The question is which of 9 crystals of space group P4mm that contain nickel reaches a shear modulus of 74.2 GPa, to within 0.7 GPa. Each candidate is calculated in turn using MEAM in LAMMPS 22 Jul 2025.

Earlier calculations provide the volume per atom of each candidate, as listed below.

| candidate | volume per atom (Å³) |
|---|---|
| NiPd | 13.01 |
| MnFeNi2 | 11.56 |
| CrFeNi2 | 11.47 |
| MnFeCo3Ni3 | 11.23 |
| Fe3Co3Ni4 | 11.32 |
| MnCo2Ni | 11.25 |
| FeCoNi2 | 11.23 |
| Mn3Co3Ni4 | 11.38 |
| Fe4CoNi3 | 11.45 |

The next candidate was chosen using a trend from earlier results for crystals of space group P4mm that contain nickel: a larger volume per atom mostly goes with a lower shear modulus. We start with Mn3Co3Ni4, which gives a shear modulus of 70.7 GPa. Because this is too low, we move to a smaller volume per atom and calculate FeCoNi2, whose volume per atom is 11.23 Å³. This gives 74.2 GPa. This is within the tolerance, and the search ended after two runs with this crystal.